For Ge (diamond), the thickness of a hydrogen-capped film with (111) faces is varied until the band gap comes to 0.186 eV within 0.020 eV. Method: PBE, program: GPAW 26.7.0. The available settings are limited to 6.7, 10, 13.3 and 16.6 Å.

The first run is made at 10 Å. Result: 0.350 eV. Above target. To learn the direction, 13.3 Å is tried next: 0.261 eV. Not far enough yet. The next run is at 16.6 Å: 0.187 eV. This meets the target of 0.186 eV within the tolerance. No further runs were made.